The target was a basal-plane lattice thermal conductivity at 300 K of 325 W/(m K), within 3 W/(m K), for B2SbAs (R3m), to be reached by choosing the pressure. The calculations were done with PET-OMat-S in UPET. Only 0, 2, 4 and 8 GPa were available as settings for the runs.

The first calculation was done at 0 GPa and gave 292 W/(m K).

Because the first run had already used an extreme setting and its value was too low, the search could only move in one direction. The next run used 2 GPa, which gave 310 W/(m K).

From the last two runs, a linear estimate placed the target near 3.7 GPa. The closest setting that could be used was 4 GPa, where the value was 326 W/(m K).

Since this lay within the tolerance, the search was complete.

The following table records every run described above, in order of execution.

```
pressure (GPa)  basal-plane lattice thermal conductivity at 300 K (W/(m K))
0                                                                       292
2                                                                       310
4                                                                       326
```